The search is for one of 15 crystals that contain chlorine with a density of 3.88 g/cm³, give or take 0.07 g/cm³. Each candidate is calculated in turn with PBEsol in Quantum ESPRESSO 7.5. The table below gives the mean atomic mass, which is known for all candidates:

| candidate | structure | mean atomic mass (u) |
|---|---|---|
| K2TeCl6 | Fm-3m | 46 |
| Y3BiCl12 | Im-3m | 56 |
| CsTlGe2Cl6 | P4/mmm | 70 |
| CsKNaYCl6 | F-43m | 50 |
| K5ICl4 | R-3m | 46 |
| Na2ICl | P4/mmm | 52 |
| Cs2ClF | P4/mmm | 80 |
| CsNiCl3 | P6_3/mmc | 60 |
| CuCl | zinc blende | 49 |
| CsKGe2Cl6 | P4/mmm | 53 |
| Rb2SnCl6 | Fm-3m | 56 |
| CsCuCl3 | P6_3/mmc | 61 |
| Mg2BrCl3 | P-6m2 | 39 |
| SrClF | half-Heusler | 47 |
| Na2AlH4ClO4 | P4/nmm | 15 |

The choice is guided by a pattern seen earlier in crystals that contain chlorine. Those whose mean atomic mass is higher mostly have a higher density.

We start with CsCuCl3, which comes out at 4.00 g/cm³. That is too high, so the next pick has a lower mean atomic mass: CsNiCl3, at 60 u. It gives 3.90 g/cm³. This crystal fits the target of 3.88 g/cm³, and the search ends here.